This page records a search among 12 scandium vacancies for a defect formation energy of 5.966 eV (tolerance 0.300 eV). Calculations were done one by one with MACE-MPA-0 in MACE. Earlier calculations already give the maximum shift of a host atom for all candidates. Here they are:

<table>
<tr><th>candidate</th><th>crystal structure</th><th>defect</th><th>max. shift of a host atom (Å)</th></tr>
<tr><td>Sc2SO2</td><td>P6_3/mmc</td><td>Sc vacancy, cell of 29 atoms</td><td>0.284</td></tr>
<tr><td>ScSb</td><td>rock salt</td><td>Sc vacancy, cell of 31 atoms</td><td>0.049</td></tr>
<tr><td>Sc2GaIn2N5</td><td>R3m</td><td>Sc vacancy (site 1 of 2), cell of 29 atoms</td><td>0.153</td></tr>
<tr><td>Sc2GaInN4</td><td>P3m1</td><td>Sc vacancy (site 2 of 2), cell of 31 atoms</td><td>0.878</td></tr>
<tr><td>Y2Sc4O9</td><td>R3</td><td>Sc vacancy (5-fold site), cell of 59 atoms</td><td>1.275</td></tr>
<tr><td>Sc2PBr3</td><td>P4/mmm</td><td>Sc vacancy, cell of 23 atoms</td><td>0.166</td></tr>
<tr><td>ScBiSO2</td><td>P-6m2</td><td>Sc vacancy, cell of 29 atoms</td><td>0.544</td></tr>
<tr><td>Sc3GaInN5</td><td>Cm</td><td>Sc vacancy (site 3 of 3), cell of 29 atoms</td><td>0.213</td></tr>
<tr><td>YSc2GaN4</td><td>Pmmm</td><td>Sc vacancy, cell of 31 atoms</td><td>0.172</td></tr>
<tr><td>Sc2O3</td><td>Ia-3</td><td>Sc vacancy (site 1 of 2), cell of 39 atoms</td><td>0.249</td></tr>
<tr><td>Sc2MnSe4</td><td>spinel</td><td>Sc vacancy, cell of 27 atoms</td><td>0.237</td></tr>
<tr><td>ScTaInC</td><td>P-6m2</td><td>Sc vacancy, cell of 31 atoms</td><td>0.087</td></tr>
</table>

Among scandium vacancies, a larger maximum shift of a host atom has mostly gone with a higher defect formation energy in earlier results, so I let that guide which candidate to try.

1. For the Sc vacancy in Sc2O3, the first one I calculated, the defect formation energy is 12.109 eV.
2. That is too high, so next is a crystal with a smaller maximum shift of a host atom: the Sc vacancy in ScSb, with 0.049 Å. It gives 1.462 eV.
3. Drawing a straight line through the last two results points to a maximum shift of a host atom near 0.134 Å. I ran the Sc vacancy in Sc2GaIn2N5, with 0.153 Å, and got 6.072 eV.

This is the crystal I was looking for, so the search ends here.